The aim of this search is to find the pressure at which the lattice parameter a of MnPt3 (Cu3Au type) reaches 3.901 Å, within 0.002 Å. Each setting is checked by a calculation with SevenNet-l3i5 in SevenNet 0.13.0. No runs can be made between the listed settings, which are 0, 1.5, 3 and 6 GPa.

Starting at 1.5 GPa, the workflow obtains 3.925 Å. The latest result is too high. The next setting is taken from the side indicated by the fact that pressure usually shortens the lattice parameters, so the search proceeds to 6 GPa, where the value is 3.901 Å. This result lies within the tolerance around the target of 3.901 Å, so the search stops here after two runs.